The aim is to find the biaxial strain in the (001) plane at which the density of Si4GeC3 (P-43m) reaches 3.541 g/cm³, within 0.007 g/cm³. Calculations with PBE in GPAW are used to answer this. The choice is limited to -3, -2, -1 and 0 %, because runs were possible only at these settings.

We start at −2 %, which gives 3.636 g/cm³. Up to this point the value was too high. It is known that stretching a crystal usually lowers its density, so the search moved to 0 % and obtained 3.543 g/cm³. This meets the target within the tolerance, which ended the search.